Which of 13 crystals of three elements has a band gap of 2.2 eV, within 0.1 eV? Candidates were calculated one after another with LDA in PySCF. Structural relaxation had been carried out beforehand with PBE. The table below lists the known mean atomic mass of each candidate.

```json
[
  {"candidate": "LaAlO3", "structure": "R-3c", "mean atomic mass (u)": 42.8},
  {"candidate": "SiSn2Pb", "structure": "P3m1", "mean atomic mass (u)": 118.2},
  {"candidate": "PbTiO3", "structure": "Amm2", "mean atomic mass (u)": 60.6},
  {"candidate": "NbW2Si6", "structure": "C2/m", "mean atomic mass (u)": 69.9},
  {"candidate": "Si7GeC8", "structure": "P3m1", "mean atomic mass (u)": 22.8},
  {"candidate": "BaZrO3", "structure": "cubic perovskite", "mean atomic mass (u)": 55.3},
  {"candidate": "ZnCdTe2", "structure": "P-4m2", "mean atomic mass (u)": 108.2},
  {"candidate": "BaLiBi", "structure": "P-62m", "mean atomic mass (u)": 117.8},
  {"candidate": "Ta2SiGe", "structure": "Pmmm", "mean atomic mass (u)": 115.7},
  {"candidate": "GaInBi2", "structure": "P3m1", "mean atomic mass (u)": 150.6},
  {"candidate": "Sn2Se3S", "structure": "R-3m", "mean atomic mass (u)": 84.4},
  {"candidate": "AuSbO2", "structure": "P4mm", "mean atomic mass (u)": 87.7},
  {"candidate": "In2SeS", "structure": "Pmn2_1", "mean atomic mass (u)": 85.2}
]
```

Earlier results for crystals of three elements show that those with a higher mean atomic mass mostly have a smaller band gap, and this trend guided the choice of candidates.

With LaAlO3 as the first candidate, the band gap is 3.9 eV. Next, AuSbO2 was chosen for its higher mean atomic mass of 87.7 u, since the previous value was too high. It yields 0.0 eV. Assuming a linear relation between the last two points, the target corresponds to a mean atomic mass of roughly 62.4 u. Among the candidates left, PbTiO3 is closest at 60.6 u, and it yields 2.2 eV. Accordingly, this is the crystal being sought, found after three runs.